Calculations with TASK in VASP are made one candidate at a time, to find which of 10 crystals that contain indium has a minimum direct gap of 2.66 eV, within 0.10 eV. The atoms sit where a prior relaxation with r2SCAN placed them.

Each candidate comes with a known mean atomic mass, shown in the following table.

```
candidate,mean atomic mass (u)
Al2InBiP2 (Cm),73
Al2InSbP2 (Cm),59
NbInO4 (I-4m2),45
GaIn2As2P (I-4m2),80
NbInO4 (P2/c),45
GaIn5BiP5 (Pmm2),84
InAs (wurtzite),95
Ga2InN3 (Imm2),49
Al2InAsP2 (Cm),51
AlGa2InAs4 (P3m1),73
```

Guided by earlier results for crystals that contain indium, the search relies on the finding that those with a higher mean atomic mass mostly show a smaller minimum direct gap.

The search starts with NbInO4 (I-4m2), which gives 3.28 eV. Too high, then. Next is Al2InAsP2, whose mean atomic mass of 51 u is higher, and it yields 2.62 eV. This crystal fits, and the search ends here.